### Finding the biaxial strain in the (100) plane that gives Ti3MoN2 (Imm2) a chosen volume per atom

The aim here is to find the biaxial strain in the (100) plane that gives Ti3MoN2 (Imm2) a volume per atom of 12.46 Å³, within 0.02 Å³. All runs use r2SCAN, in VASP. Runs are available only at -3, -2, -1 and 0 %.

The first run, at -1 %, gives 12.35 Å³.

So far the value is too low. It is known that stretching a crystal usually gives it more volume. The search therefore moves to 0 %, which gives 12.47 Å³. With this, the target is reached. Two runs were needed in total.